We want the biaxial strain in the (100) plane at which the volume per atom of HfSnO4 (Cmmm) comes to 11.938 Å³, give or take 0.030 Å³, and we are finding it with LDA in GPAW 26.7.0. The available settings are -0.8, 0, +0.8 and +1.6 %, and nothing in between can be run.

First up is the run at 0 %, which gives 11.992 Å³.

Our current value is too high, and stretching a crystal usually gives it more volume. That tells us which side to search, so the next setting was −0.8 %, giving 11.845 Å³.

This search finds no suitable setting. The results for −0.8 % and 0 %, which are neighbours, enclose 11.938 Å³ without either falling inside the tolerance. 0 % gets closest, with 11.992 Å³, and a linear interpolation suggests about −0.29 % would be needed.